Which of the crystals that contain gallium has the wanted density of states near the Fermi level

Target: a density of states near the Fermi level of 0.59 states/eV per atom, within 0.01 states/eV per atom. Candidates: 9 crystals that contain gallium. Each is calculated in turn with LDA, using FLEUR MaX-R8.1. The crystal structures were relaxed beforehand with rev-vdW-DF2.

The mean atomic mass of each candidate is already known:

```
candidate   structure  mean atomic mass (u)
Ga2Sn2S5        P-3m1                 59.69
GaPSe3            R-3                 67.52
Ga4C            P-43m                 58.18
ScGaGe2Te5       P3m1                 99.77
GaAgTe2           R3m                108.20
GaSb           P4/nmm                 95.74
GaInSbN           R3m                 80.08
Ga2Te2Se         R-3m                 94.72
Ga2TeSe2          R3m                 85.00
```

For crystals that contain gallium, a higher mean atomic mass has mostly gone with a higher density of states near the Fermi level in earlier results, and the choice follows this.

For Ga2Te2Se, the first candidate, the density of states near the Fermi level is 0.43 states/eV per atom.

The result is below the target. A higher mean atomic mass is needed, so GaAgTe2 (108.20 u) comes next and gives 0.59 states/eV per atom.

With this result the target 0.59 states/eV per atom is met, and this crystal is the answer.